### A step-by-step search among crystals of space group R-3m for a target volume per atom

Here is our question. Which of 13 crystals of space group R-3m has a volume per atom of 29.992 Å³, within 0.800 Å³? We calculate the volume per atom for one candidate at a time, using r2SCAN+rVV10 in VASP. The mean atomic mass does not need to be calculated. The table below gives it for every candidate.

| candidate | mean atomic mass (u) |
|---|---|
| GeBi2As2I2 | 128 |
| MgZrN2 | 36 |
| MgTiN2 | 25 |
| TaV3N4 | 49 |
| TaNb4N5 | 62 |
| Sc2Te2Se | 85 |
| TaO2 | 71 |
| HfNb4C5 | 61 |
| MgHfBi2 | 155 |
| ZnTe | 96 |
| Ca2P | 37 |
| B | 11 |
| MgHfN2 | 58 |

Earlier results for crystals of space group R-3m show a trend. Those with a higher mean atomic mass mostly have a larger volume per atom. We use this to guide our choice. First we calculate MgZrN2. The result is 11.387 Å³. This falls short of the target. Next we look for a higher mean atomic mass. We take GeBi2As2I2, whose mean atomic mass is 128 u. It yields 30.019 Å³. The target is reached with GeBi2As2I2. Its calculated value is 30.019 Å³. We used two runs in total.